Using PBE in VASP, I calculate the shear modulus of one candidate at a time, looking among 14 crystals of the Cu3Au type for a value of 91.08 GPa within 3.00 GPa.

Known volumes per atom from earlier calculations, one per candidate:

```
candidate  volume per atom (Å³)
YIn3                      25.18
Ag3Ru                     16.80
NiCu3                     11.65
MgAg3                     18.01
InCd3                     24.04
FeCu3                     12.15
Pd3Ge                     15.19
CoTc3                     13.38
Pt3Sn                     16.73
NiPt3                     14.56
Co3Au                     12.69
FePd3                     14.70
LuMg3                     24.56
SrGa3                     23.25
```

I rely on a trend from earlier results for crystals of the Cu3Au type: those whose volume per atom is larger mostly have a shear modulus that is lower.

The first candidate is InCd3, and its shear modulus comes out as 4.47 GPa.

Since the value falls short, I move to a smaller volume per atom and choose Co3Au (12.69 Å³). The result is 91.11 GPa.

It matches the target of 91.08 GPa, and I stop after two runs.